# Finding the right biaxial strain in the (110) plane for the density of ScS (rock salt)

The question was at which biaxial strain in the (110) plane the density of ScS (rock salt) reaches 3.686 g/cm³, to within 0.007 g/cm³. I've tried to answer it with r2SCAN calculations in GPAW 26.7.0. I should mention that I'm limited to -1.5, 0, +0.75 and +1.5 %, and runs at any other setting aren't possible.

Starting at 0 %, I obtained 3.617 g/cm³.

Because stretching a crystal usually lowers its density, a value that is too low tells you which side of the range to search. I therefore went to −1.5 % and got 3.683 g/cm³. That falls within the tolerance, so no further runs were needed.